Problem: find the share of In replaced by Al for which the band gap of In2CuAuTe4 (I-4) equals 0.329 eV within a tolerance of 0.050 eV. Calculations use r2SCAN in VASP. Consider only 25, 50, 75 and 100 %, since runs at any other setting are not possible here.

At 50 %, the calculation yields 0.602 eV.

The first value lies above the target. A second run at 75 % is needed to find the direction, and it yields 0.898 eV.

A straight line through the last two runs reaches the target at about 27 %. The nearest available setting is 25 %, which gives 0.311 eV.

This meets the target of 0.329 eV within the tolerance. The search ends after three runs.